The question is at which strain along [0001] under uniaxial stress the minimum direct gap of BaTiO3 (R3m) reaches 3.02 eV, within 0.02 eV. Calculations with PBEsol in FLEUR MaX-R8.1 answer it. The structures used here come from an earlier relaxation with PBE. Runs are available only at -2, -1, 0, +1 and +2 %.

Run one is at +1 % and gives 3.11 eV.

The result is too high. To learn the direction, a second run is made at +2 %. It gives 3.20 eV.

From a straight line through the last two runs, the target lies at about 0.0 %. At 0 %, the nearest setting, the result is 3.02 eV.

The value 3.02 eV at 0 % lies within the tolerance. The target of 3.02 eV is reached.